Among 10 crystals of four elements, I want the one whose longitudinal speed of sound comes to 3.25 km/s within 0.08 km/s. The longitudinal speed of sound is calculated with PBE+D3 in CP2K, candidate by candidate.

Earlier calculations give the following mean nearest-neighbour distance for the candidates:

```
candidate             mean nearest-neighbour distance (Å)
SrLi4Se2I2 (P4/mmm)                                 2.682
CaLi4Se2I2 (P4/mmm)                                 2.636
Ga3In2As4P (R3m)                                    2.484
AlGaIn2S6 (R3)                                      2.441
CsRb3Br2Cl2 (I4/mmm)                                3.468
AlInAsP (P3m1)                                      2.488
Cd3Bi2S2Cl8 (C2/m)                                  2.629
Cd5Hg2TeS6 (R3m)                                    2.572
Al4Sb2AsP (Pm)                                      2.485
Al2Ga3Sb3P2 (Imm2)                                  2.476
```

In earlier results for crystals of four elements, mean nearest-neighbour distances and longitudinal speeds of sound mostly move in opposite directions, a larger mean nearest-neighbour distance with a lower longitudinal speed of sound. That guides which candidate I try.

The first crystal I calculate is Ga3In2As4P, with a longitudinal speed of sound of 4.55 km/s.

Too high, so next a crystal with a larger mean nearest-neighbour distance: SrLi4Se2I2, at 2.682 Å. It gives 3.38 km/s.

That is above the target. I move to a larger mean nearest-neighbour distance and take CsRb3Br2Cl2 (3.468 Å), which gives 2.58 km/s.

No match found. I made three runs in total. The data so far and the search rule suggest the crystal should have a mean nearest-neighbour distance from 2.682 Å to 3.468 Å, but every candidate left untried falls outside that range. The closest was SrLi4Se2I2 (3.38 km/s).